We want the biaxial strain in the (001) plane that brings the density of Co3NiRuSi10 (Imm2) to 5.20 g/cm³, give or take 0.01 g/cm³. Calculations with PBEsol, run in VASP 6.6.1, are used to find it. The set-up allows 0, +1, +2 and +3 % only, so any answer has to come from one of these.

Starting at 0 %, the result is 5.25 g/cm³. Because stretching a crystal usually lowers its density, and the current value is too high, +2 % is the setting to try next. It gives 5.16 g/cm³.

On a straight line through the last two results, the target would lie at about +1.1 %. The nearest setting to hand is +1 %. It gives 5.20 g/cm³. That is near enough to 5.20 g/cm³. Search finished after three runs.